# Searching films that contain aluminium for a target work function

The task is to find, among 11 films that contain aluminium, one with a work function of 4.49 eV (within 0.04 eV). Candidates are calculated one by one using PBEsol in VASP. We have the mean nearest-neighbour distance for all candidates from earlier calculations. They are listed here.

<table>
<tr><th>candidate</th><th>crystal structure</th><th>film</th><th>mean nearest-neighbour distance (Å)</th></tr>
<tr><td>AlInCu2(110)</td><td>–</td><td>8 Å, In at the surface</td><td>2.559</td></tr>
<tr><td>ZrAlNi(10-10)</td><td>P-62m</td><td>11.8 Å</td><td>2.527</td></tr>
<tr><td>Al2NiCuPt(11-20)</td><td>P3m1</td><td>4.1 Å</td><td>2.406</td></tr>
<tr><td>LuAlNiRe(110)</td><td>F-43m</td><td>6.7 Å</td><td>2.605</td></tr>
<tr><td>Al5Ni(001)</td><td>P2/m</td><td>6.5 Å</td><td>2.649</td></tr>
<tr><td>SrYAl4Si4(11-20)</td><td>–</td><td>8 Å, Y at the surface</td><td>2.596</td></tr>
<tr><td>Al4Ni(110)</td><td>I4/m</td><td>4.3 Å</td><td>2.518</td></tr>
<tr><td>Al2CuAg(110)</td><td>P4mm</td><td>7.9 Å</td><td>2.616</td></tr>
<tr><td>Al3Cu4(100)</td><td>C2/m</td><td>8.4 Å</td><td>2.490</td></tr>
<tr><td>Al2SbP(11-20)</td><td>R3m</td><td>6.2 Å</td><td>2.425</td></tr>
<tr><td>Al3CoNi2(100)</td><td>Cmmm</td><td>8.1 Å</td><td>2.417</td></tr>
</table>

Earlier results for films that contain aluminium show that those with a larger mean nearest-neighbour distance mostly have a smaller work function. We use this to choose the next candidate. We start with LuAlNiRe(110) and get 3.91 eV. That is too low, so next is a crystal with a smaller mean nearest-neighbour distance. This is Al3Cu4(100), at 2.490 Å, and it gives 4.49 eV. That fits the target of 4.49 eV. The crystal is found after two runs.